The question considered here is which strain along [010] under uniaxial stress gives Si4SnC5 (Cm) a band gap of 1.08 eV, to within 0.01 eV. It is answered with PBEsol calculations carried out in the unnamed plane-wave code. The set of settings at which calculations were possible is limited to -1, -0.5, 0, +0.5 and +1 %.

The starting point is 0 %, for which the calculation returns 0.95 eV. The result falls short of the target, but one run alone does not show which way to move. A second run at -0.5 % gives 0.88 eV. Drawing a straight line through the two most recent results suggests about +0.93 %. The run is therefore made at +1 %, the nearest available setting, and yields 1.08 eV. This lies within the tolerance around the target of 1.08 eV, and the search ends after three runs.